Calculations with LDA in SIESTA are used to track down the share of S replaced by Se at which the band gap of HfS2 (CdI2 type) comes to 0.518 eV, allowing a margin of 0.020 eV. Because runs can only be performed at 0, 25, 50 and 75 %, the question comes down to choosing among these settings.

Starting at 75 %, the calculation returns 0.187 eV. The search began at the edge of the range, where the result turned out too low. That narrowed the options to settings on one side only, and the following run, with 25 %, gives 0.428 eV. A straight line through the last two runs reaches the target at about 6 %. The nearest available setting is 0 %, which gives 0.524 eV. With that, the target of 0.518 eV is met within the tolerance, and three runs turned out to be enough.